**Search among crystals that contain aluminium for a wanted band gap**

This search went through 13 crystals that contain aluminium to find one with a band gap of 4.9 eV, within 0.2 eV, with the band gap obtained for each candidate in turn from PBE calculations in CP2K 2026.2. The calculations started from crystal structures that had been relaxed with r2SCAN.

The following table lists the mean atomic mass, already known for each candidate.

```
candidate           mean atomic mass (u)
Y2ScAlO6 (P4/mmm)                  34.57
YSc3Al2N6 (Cm)                     30.15
Al2O3 (C2/m)                       20.39
Ti3Al2Mo3C4 (P3m1)                 44.45
AlInAg2Te4 (I-4)                  108.49
RbAlSiO4 (P6_3)                    29.22
NbAlWC (P6_3mc)                    78.93
Sc2Al2InN5 (Immm)                  32.87
Lu2ScAlO6 (I4/m)                   51.79
AlInO3 (Cm)                        37.96
TaAl5 (P6_322)                     52.64
Al2SiO5 (P-1)                      20.26
Al3Sn (I4/mmm)                     49.91
```

Previous results for crystals that contain aluminium pointed to a smaller band gap in those with a higher mean atomic mass, and this served as the guide for the search. The calculation for the first candidate, YSc3Al2N6, gave 2.4 eV. That was too low, so a crystal with a lower mean atomic mass came next: Al2SiO5, whose mean atomic mass was 20.26 u. It gave 5.7 eV. From the last two results, a linear estimate pointed to a mean atomic mass of about 22.66 u. Among the remaining candidates, Al2O3 was closest, with 20.39 u, and its result was 4.7 eV. This crystal met the requirement, and no further candidates were checked.